Which of 14 crystals that contain magnesium has a maximum zone-centre phonon frequency without LO shift of 375 cm⁻¹, within 10 cm⁻¹? The maximum zone-centre phonon frequency without LO shift is calculated with PET-OMat-S in UPET, one candidate at a time.

Previous calculations supply the bulk modulus for all candidates. They are collected in the following table.

```
candidate           bulk modulus (GPa)
MgZn4Te4Se (Imm2)                   42
Mg3Zn2CdS6 (P3m1)                   58
BaSrMgReO6 (F-43m)                 128
MgZn3CdTe5 (R3m)                    39
MgHg5Te3Se3 (P3m1)                  36
LiMgHgPd (F-43m)                    70
MgTaHg6 (P-6m2)                     65
YMgAuPb (F-43m)                     66
MgNi4S6 (R-3)                      105
MgCu2SnTe4 (I-4)                    42
MgTiIn2N4 (P-6m2)                  137
MgZn2Se3 (I-4m2)                    52
Mg2HgSeS2 (P3m1)                    50
MgCo6Si6 (P6/mmm)                  184
```

Earlier results hold a useful trend for crystals that contain magnesium. Their maximum zone-centre phonon frequencies without LO shift mostly rise with their bulk moduli, so a higher bulk modulus points to a higher maximum zone-centre phonon frequency without LO shift, and this guides the choice.

First comes MgTaHg6, whose maximum zone-centre phonon frequency without LO shift is 200 cm⁻¹.

The value falls short of the target. A crystal with a higher bulk modulus is next, MgNi4S6 with 105 GPa, and it gives 380 cm⁻¹.

MgNi4S6 reaches the target, at 380 cm⁻¹, after two runs in total.